## Worked solution: matching the Fermi velocity of Ag3As (Pmm2) by choice of biaxial strain in the (001) plane

The task is to find the biaxial strain in the (001) plane that brings the Fermi velocity of Ag3As (Pmm2) to 7.59 ×10⁵ m/s within 0.04 ×10⁵ m/s. I use SCAN in VASP for each run. I took the crystal structures from earlier relaxations with r2SCAN. The settings available to me are -2, -1, 0, +1 and +2 %, and nothing in between.

I start at -1 %, which gives 7.86 ×10⁵ m/s.
Since the result is too high and a single run shows no direction, I add a run at +1 %. It yields 7.46 ×10⁵ m/s.
A straight line through the last two runs reaches the target at about +0.4 %. The nearest available setting is 0 %, which gives 7.61 ×10⁵ m/s.
That is close enough to the target of 7.59 ×10⁵ m/s, and I stop.